Goal for Ge (P6_3/mmc): find the biaxial strain in the (10-10) plane at which its volume per atom reaches 24.91 Å³, within 0.07 Å³. We calculate this with PET-OMat-S in UPET. The available settings are limited to 0, +1.2, +2.4 and +3.6 %, and the answer must be sought among these.

The first run, at 0 %, gives 23.96 Å³. The value so far is too low. Since stretching a crystal usually gives it more volume, the next run uses +2.4 %, which gives 24.89 Å³. That is within the tolerance, so the search stops here after two runs.